A target mean nearest-neighbour distance of 1.99 Å for Ga2O3 (R-3c), within 0.01 Å, is approached by varying the share of Ga replaced by Gd, with each run computed using r2SCAN in the unnamed plane-wave code. Calculations were restricted to 0, 25, 50, 75 and 100 %.

At 100 %, a value of 2.28 Å is obtained. The value from the first run at an extreme setting was found to be too high, which left settings on one side only. 75 % was taken next and gave 2.10 Å. From a straight line through the two most recent results, the target is expected at about 60 %. At 50 %, the nearest available setting, 2.02 Å is obtained. The last step went in the right direction but not far enough, so 0 % is tried next, giving 1.93 Å. The target is estimated at roughly 33 % by a straight line through the last two points. The calculation is performed at the nearest available setting, 25 %, giving 1.97 Å. No setting meets the tolerance. The neighbouring settings 25 % and 50 % give results either side of the target of 1.99 Å, but neither lies close enough. The nearer is 25 %, with 1.97 Å, and a straight line between the two results reaches 1.99 Å at about 35 %.